Search among crystals that contain niobium for a target bulk modulus

PET-MAD-S 1.6 calculations in UPET are run one candidate at a time to find which of 11 crystals that contain niobium has a bulk modulus of 167 GPa, within 5 GPa.

Earlier calculations give the formation energy for each candidate, as listed below.

| candidate | structure | formation energy (eV/atom) |
|---|---|---|
| Ta2NbCN2 | P-6m2 | −1.071 |
| Nb3W2 | Fmmm | −0.021 |
| Zr2Nb3C2N3 | I4mm | −1.220 |
| NbV2Si6 | C2/m | −0.386 |
| TaNb2V3N6 | P31m | −1.006 |
| Nb4AsP3 | C2 | −1.022 |
| ZrNb3C4 | Pmmm | −0.783 |
| HfNbV4 | R-3m | 0.017 |
| Nb6Si2CN3 | Amm2 | −0.555 |
| Ti6NbN7 | R-3m | −1.872 |
| NbMo | CsCl type | −0.098 |

Guiding the choice here is a trend from earlier results for crystals that contain niobium, in which a higher formation energy mostly comes with a lower bulk modulus.

1. First, Ta2NbCN2 is calculated, giving 273 GPa.
2. Too high. Next comes HfNbV4, whose formation energy is higher at 0.017 eV/atom, and it gives 128 GPa.
3. A straight line through the last two results puts the target at a formation energy of about −0.276 eV/atom. Of those left, NbV2Si6 comes nearest (−0.386 eV/atom), and it gives 167 GPa.

Here the result falls within the tolerance, identifying this crystal as the one looked for.